## Matching a target band gap among crystals of four elements

This search looked for a crystal among 11 crystals of four elements whose band gap came to 2.7 eV within 0.2 eV, calculating each candidate in turn with mBJ in VASP 6.6.1. The geometries used here came from an earlier relaxation with r2SCAN.

The known values of mean atomic mass for the candidates were:

```
candidate,structure,mean atomic mass (u)
AlGa3SbAs3,Amm2,72.83
CsHgAs3O6,R3,59.48
NaTi2BiO6,R3,42.37
Al4Ga2As3P3,Pm,47.09
AlGa3Sb2As2,Amm2,78.69
CuBiSeO,P4/nmm,91.87
YAlIn2N4,Ama2,50.19
BaZrAl2O6,P2_1/c,37.85
Ba2NbInO6,Fm-3m,57.84
CaLa2TiO6,R-3,46.18
CaMgGe4O10,P1,32.18
```

In earlier results for crystals of four elements, those with a higher mean atomic mass had mostly shown a smaller band gap. The candidates were selected on this basis.

1. First, AlGa3Sb2As2 was calculated, giving 0.8 eV.
2. Since the value was below the target, the search moved to a lower mean atomic mass with CsHgAs3O6, at 59.48 u, which gave 2.7 eV.

This was the crystal that had been looked for, and the search ended.